I searched for the share of Mg replaced by Nb at which the gap between filled and empty levels of MgO (rock salt) is 0.431 eV, give or take 0.010 eV, using AM05 in VASP. All structures had been relaxed beforehand with HSE06. The setup allows runs at 0, 3.7, 6.25 and 12.5 %, but not at any other setting.

First I tried 3.7 % and got 0.473 eV. Since the value was too high and a single run gives no direction, I tried 12.5 % next and got 0.000 eV. The target lies between the results at 3.7 % and 12.5 %, so I tried 6.25 %, which lies between them. It gave 0.400 eV. Neither of the adjacent settings 3.7 % and 6.25 % gets within the tolerance, although 0.431 eV lies between what they give. The best of them is 6.25 %, with 0.400 eV. By linear interpolation the target would be reached at about 5.2 %, which is not one of the available settings.